We search 11 crystals that contain molybdenum for one with a volume per atom of 12.125 Å³, within 0.200 Å³, computing candidates one by one with AM05 in VASP. The candidates and their known mean atomic masses are as follows.

```
candidate   structure  mean atomic mass (u)
TaMoN2          P-3m1                 76.23
Nb2MoO8          Cmm2                 37.25
TaMo           P4/nmm                138.45
Mo2C        CdI2 type                 67.97
HfTi2MoSi4         Pm                 60.31
MoC         rock salt                 53.98
W2MoN3          P-6m2                 84.28
TiMo3            Cmmm                 83.93
TaNbMo           P3m1                123.27
CoMo2        fluorite                 83.61
TaMo2       CdI2 type                124.28
```

For crystals that contain molybdenum, earlier results mostly pair a higher mean atomic mass with a larger volume per atom. Candidates are picked with this in mind.

A first run on CoMo2 yields 15.071 Å³.

With the result too high, we turn to MoC, which has a lower mean atomic mass (53.98 u). Result: 10.108 Å³.

A straight line through the last two results puts the target at a mean atomic mass of about 66.02 u. Of the candidates left, Mo2C comes nearest with 67.97 u, and it gives 12.177 Å³.

The search is therefore over: this crystal meets 12.125 Å³.